## Biaxial strain in the (001) plane as a control on the strain normal to the plane of Zn3HgTe2Se2 (Pmm2)

For Zn3HgTe2Se2 (Pmm2), the question is which biaxial strain in the (001) plane yields a strain normal to the plane of 1.23 % within 0.10 %. Calculations with PBEsol, carried out in GPAW, provide the answer. No settings other than -1, -0.5, +0.5 and +1 % were considered in the runs.

The first run, at +1 %, gives -1.25 %. The current value is too low, and the physics offers a clear guide here: a crystal that is stretched in a plane usually gets thinner across it. Following this, the search turns to +0.5 %, where the value is -0.62 %. From a linear estimate based on the last two runs, the target should lie near -0.97 %. A run at the nearest available setting, -1 %, gives 1.24 %. This meets the target of 1.23 % within the tolerance, which concludes the search after three runs.